Selecting from crystals that contain iodine a crystal with a wanted band gap

Which of these 11 crystals that contain iodine reaches a band gap of 5.1 eV, within 0.2 eV? Candidates are calculated singly with SCAN in VASP 6.6.1. From earlier calculations, the candidates have the following values of formation energy.

| candidate | structure | formation energy (eV/atom) |
|---|---|---|
| InI | P6_3/mmc | -0.52 |
| LiI | rock salt | -1.48 |
| Ag2PbAsI | P3m1 | -0.15 |
| CsSnI2Br | P4/mmm | -1.25 |
| ScV2IN2 | P-6m2 | -0.82 |
| Ca2SbI | P3m1 | -1.43 |
| CsSnI3 | cubic perovskite | -1.15 |
| Ca2BiI | P3m1 | -1.31 |
| LiI | NiAs type | -1.48 |
| RbLuAsI | R3m | -1.36 |
| AlAuAsI | R3m | -0.34 |

Earlier results for crystals that contain iodine show formation energy and band gap mostly moving in opposite directions: a higher formation energy, a smaller band gap. The next candidate is chosen accordingly.

The first candidate is InI, with a band gap of 2.4 eV.

The result is below the target, so we move to a lower formation energy and take CsSnI2Br, at -1.25 eV/atom. Result: 0.4 eV.

The value for CsSnI2Br is further off than before, against the rule of thumb. Formation energy is not all that matters, and the search continues. To bring the value up, we choose a lower formation energy. LiI (rock salt) has -1.48 eV/atom and gives 5.0 eV.

This is the crystal sought, found after three runs.